Picking one of the crystals of three elements by its elastic constant C44

The question was which of 10 crystals of three elements had an elastic constant C44 of 28 GPa, within 4 GPa. We calculated the elastic constant C44 one candidate at a time, with PBEsol in the unnamed plane-wave code. Earlier calculations gave the volume per atom of each candidate. The table lists them.

| candidate | structure | volume per atom (Å³) |
|---|---|---|
| Ta3VN2 | P3m1 | 12.53 |
| LiPbP | P4_2/mmc | 25.26 |
| ThNa2F6 | P-62m | 13.10 |
| Ti3Al2Mo | P-3m1 | 15.62 |
| Mg2Ni3N | R-3m | 11.39 |
| CdHg4S5 | I-4m2 | 25.23 |
| TiFe2O4 | spinel | 10.56 |
| Lu2Zr2O7 | Fd-3m | 12.59 |
| Pt6SiGe2 | P-6 | 14.96 |
| ZrVN2 | P4/mmm | 10.37 |

The choice followed earlier results for crystals of three elements. In these, the elastic constant C44 was mostly lower where the volume per atom was larger.

The first candidate was Pt6SiGe2. Its elastic constant C44 came out as 84 GPa. Too high. The next candidate needed a larger volume per atom. CdHg4S5 had 25.23 Å³ and gave 25 GPa. That result lay within the tolerance. This was the crystal looked for, found after two runs.